Screening of crystals that contain nitrogen by band gap

Target for this search: a band gap of 1.431 eV, within 0.090 eV, among 10 crystals that contain nitrogen. The candidates are calculated one by one with PBE in PySCF 2.15.1. Structural relaxation was carried out separately, with PBEsol, before the present calculations. For all candidates, the mean atomic mass is available in advance. The values are as follows.

| candidate | mean atomic mass (u) |
|---|---|
| HoN (rock salt) | 89.47 |
| YScInN3 (P3m1) | 48.45 |
| Sc3InN4 (I4/mmm) | 38.21 |
| AlN (zinc blende) | 20.49 |
| Cd2SiGeN4 (P3m1) | 47.70 |
| Ga3InAsN3 (P3m1) | 55.12 |
| HgSiN2 (P3m1) | 64.17 |
| ScAlGaN3 (P3m1) | 30.61 |
| InN (rock salt) | 64.41 |
| AlGa5N6 (P3m1) | 38.30 |

Earlier results for crystals that contain nitrogen show that those with a higher mean atomic mass mostly have a smaller band gap. This trend guides the choice of candidates here. Starting with YScInN3, the result was 1.166 eV. The value lies below the target. The next calculation was for Cd2SiGeN4, which has a lower mean atomic mass (47.70 u), and the result was 0.000 eV. The rule of thumb did not hold for Cd2SiGeN4, whose result lies further from the target. The mean atomic mass alone is not decisive, so the search proceeds. As the value is too low, the search moved to a lower mean atomic mass, choosing AlN (20.49 u). The calculation gave 3.317 eV. Drawing a straight line through the previous two results pointed to a mean atomic mass of about 35.96 u. Among those left, Sc3InN4 (38.21 u) was closest. Its result was 0.568 eV. The straight line through the two latest results met the target at a mean atomic mass of about 32.65 u, and ScAlGaN3, at 30.61 u, was the nearest candidate left. It gave 1.379 eV. This identifies the crystal in question, and no further candidates were examined.